Adjusting the basal-plane product of resistivity and mean free path of Be (hcp) by varying the strain along [0001] under uniaxial stress

Here the aim is to adjust the strain along [0001] under uniaxial stress until the basal-plane product of resistivity and mean free path of Be (hcp) comes within 0.20 ×10⁻¹⁶ Ω m² of 15.04 ×10⁻¹⁶ Ω m². Each run is a calculation with r2SCAN in the unnamed plane-wave code. The calculations can be carried out only at the following settings: -2.4, -1.2, 0, +1.2 and +2.4 %.

The first run, at 0 %, gives 17.11 ×10⁻¹⁶ Ω m². So far the result is too high. To find out which direction lowers it, we try +2.4 % and obtain 19.41 ×10⁻¹⁶ Ω m². A linear estimate from the last two runs places the target near -2.2 %. The closest setting we can use is -2.4 %, and there the result is 15.18 ×10⁻¹⁶ Ω m². This lies within the tolerance, and we stop the search at this point.